The task is to find the share of Ti replaced by Sn at which the lattice parameter c of BaSr2Ti3O9 (P-3m1) reaches 6.98 Å, within 0.01 Å. This is determined by calculations with PBE in Quantum ESPRESSO. Runs are limited to 0, 33.3, 66.7 and 100 %.

The search starts at 0 %, with a result of 6.86 Å. Starting from an end setting gave a result that is too low. The search therefore proceeds in the one direction left open, to 66.7 %, where the result is 7.08 Å. The linear estimate is 36 %. The next run is therefore at 33.3 %, and it gives 6.98 Å. This is within the tolerance, and the search ends.